Dependence of the volume per atom of Sr2HfSnO6 (P4/mmm) on pressure

This entry determines the pressure at which the volume per atom of Sr2HfSnO6 (P4/mmm) reaches 13.64 Å³, within 0.02 Å³, using PBE calculations in VASP 6.6.1. Runs exist for 0, 1.5, 3 and 4.5 GPa only.

A first calculation at 0 GPa returns 14.04 Å³. It is known that pressure lowers the volume per atom. With the current value too high, the next run uses 3 GPa and yields 13.78 Å³. Drawing a straight line through the two latest results puts the target near 4.6 GPa. At 4.5 GPa, the nearest setting, the result is 13.65 Å³. That result meets the target of 13.64 Å³ within the tolerance, so no further runs are needed.